The task was to identify, among 8 films that contain tellurium, a crystal with an ionisation energy of 5.323 eV ± 0.040 eV. I calculated candidates one by one using PBE+D3 in GPAW. All structures used here had first been relaxed with PBE. I start from the band gap of the candidates, which earlier calculations have already determined. The values are listed below.

<table>
<tr><th>candidate</th><th>crystal structure</th><th>film</th><th>band gap (eV)</th></tr>
<tr><td>Zn2TeSe(11-20)</td><td>P3m1</td><td>8.4 Å</td><td>1.852</td></tr>
<tr><td>CdHgTeSe(11-20)</td><td>R3m</td><td>6.8 Å</td><td>1.113</td></tr>
<tr><td>CsKTe3(110)</td><td>Cmc2_1</td><td>20.8 Å</td><td>0.574</td></tr>
<tr><td>MgZnCdTe3(11-20)</td><td>P3m1</td><td>9.1 Å</td><td>1.773</td></tr>
<tr><td>Ga2Te3(010)</td><td>Cc</td><td>19.3 Å</td><td>0.587</td></tr>
<tr><td>CdTe(10-10)</td><td>wurtzite</td><td>12.1 Å</td><td>1.250</td></tr>
<tr><td>ZnCdTe2(11-20)</td><td>P3m1</td><td>9.0 Å</td><td>1.769</td></tr>
<tr><td>Cd2TeSe(11-20)</td><td>P3m1</td><td>6.8 Å</td><td>1.644</td></tr>
</table>

Among films that contain tellurium, earlier results indicate that a larger band gap usually comes with a higher ionisation energy. This tells me which candidate to try.

I started with MgZnCdTe3(11-20) and obtained 5.463 eV. The result is above the target. Next came Cd2TeSe(11-20), with a smaller band gap of 1.644 eV, which gave 5.622 eV. The result for Cd2TeSe(11-20) moved away from the target, against the rule of thumb, so band gap alone does not settle the matter. I continued the search. Since the value exceeds the target, I took CdTe(10-10), whose band gap is smaller at 1.250 eV. The result was 5.318 eV. That matches the target of 5.323 eV within the tolerance, so this is the crystal I was after.